## Screening crystals that contain zinc for a target density

We go through 11 crystals that contain zinc one at a time, computing the density with MACE-MPA-0 in MACE, until one lands within 0.300 g/cm³ of 6.013 g/cm³.

The table below gives the mean atomic mass, known in advance, for each candidate.

| candidate | mean atomic mass (u) |
|---|---|
| ZnCd2CuGe2O8 (Pm) | 45 |
| MgZnCu2O4 (Pmmm) | 35 |
| ZnO (P6_3mc) | 41 |
| MgSc4ZnS8 (F-43m) | 38 |
| ZnFe2B2 (Cmmm) | 40 |
| Zn3GeO4 (P4/mmm) | 42 |
| Hf2Zn (I4/mmm) | 141 |
| YZn (CsCl type) | 77 |
| Zn2NiAu (Heusler) | 97 |
| MgZnTe2 (R3m) | 86 |
| Mg3ZnO4 (P3m1) | 25 |

Within crystals that contain zinc, earlier results show that a higher mean atomic mass mostly means a higher density. The search relies on this rule for these crystals only.

1. We start with Zn2NiAu and get 11.278 g/cm³.
2. Too high. We pick MgZnCu2O4 with a lower mean atomic mass of 35 u and obtain 5.989 g/cm³.

That settles it. This crystal is the one sought, found after two runs.